Crystals that contain tin screened for a target formation energy

Using the unnamed code with r2SCAN+D3(BJ), the formation energy was computed candidate by candidate to find which of 10 crystals that contain tin comes to -1.93 eV/atom within 0.07 eV/atom.

The table that follows gives the mean atomic mass of each candidate, known in advance.

| candidate | mean atomic mass (u) |
|---|---|
| Sr2SnO4 (Cmce) | 51.1 |
| SnSiO4 (P-6m2) | 35.1 |
| Cd2SiSnO6 (R3) | 46.8 |
| PtSnSe2S2 (P2/m) | 89.3 |
| MoSnS4 (P-6m2) | 57.1 |
| TaSnS4 (P-6m2) | 71.3 |
| Zn2GeSnN4 (Pc) | 47.3 |
| Sn3Se4S2 (C2/m) | 81.8 |
| ZnCuSn2O4 (P4/nmm) | 53.8 |
| HfSn3S8 (P-4m2) | 65.9 |

Among crystals that contain tin, a higher mean atomic mass has mostly gone with a higher formation energy in earlier results, and the choice of candidates follows this trend. The first candidate is SnSiO4, with a calculated formation energy of -2.14 eV/atom. Since the value falls short, a candidate with a higher mean atomic mass comes next. That is Cd2SiSnO6 (46.8 u), which gives -1.94 eV/atom. Because this result lies within the tolerance, this crystal is the one sought, identified after two runs.